For Ta5Si3 (I4/mcm), the question is which biaxial strain in the (001) plane yields a volume per atom of 15.776 Å³, within 0.030 Å³. The answer is sought through PBEsol calculations performed with VASP 6.6.1. Calculations are available only at the following settings: -1.6, -0.8, 0, +0.8 and +1.6 %.

The run at 0 % returns 15.635 Å³. At this stage the result is too low. It is known that stretching a crystal usually gives it more volume. The search therefore moves to +0.8 %, where the value is 15.790 Å³. The target is thereby reached within the tolerance, which ends the search after a total of two runs.